For GaCuSe2 (I-42d), the biaxial strain in the (110) plane required to bring the median optical transition energy to 4.41 eV, within 0.02 eV, was established by a series of r2SCAN calculations with VASP. No runs are possible at settings other than -1.6, -0.8, 0, +0.8 and +1.6 %.

At 0 %, a value of 4.25 eV was obtained. As the result fell short of the target and one run does not indicate the direction, a second calculation was performed at +1.6 %, yielding 4.04 eV. As the last step had been taken in the wrong direction, the setting was changed to -0.8 % on the opposite side, where 4.34 eV was obtained. A linear estimate from the previous two runs suggests -1.36 %. Accordingly, -1.6 % was chosen as the nearest available setting, yielding 4.41 eV. This is within the tolerance, and the search was therefore ended.

All runs described above are listed in the following table in the order in which they were performed.

```
strain (%)  median optical transition energy (eV)
0                                            4.25
1.6                                          4.04
-0.8                                         4.34
-1.6                                         4.41
```